At what biaxial strain in the (001) plane does the volume per atom of CdS (zinc blende) come to 25.56 Å³, within a tolerance of 0.03 Å³? This is settled by calculations at the revTPSS level in VASP 6.6.1. Calculations are, however, available only at -3.6, -2.4, -1.2 and 0 %, so the answer must be drawn from these settings alone.

A first calculation at 0 % produces 25.75 Å³. -1.2 % is the setting taken next. The reasoning is straightforward: the value is at present too high, and stretching a crystal usually gives it more volume. At -1.2 % the calculation gives 25.58 Å³. As this is within the tolerance of the target, the search is complete, having required two runs in all.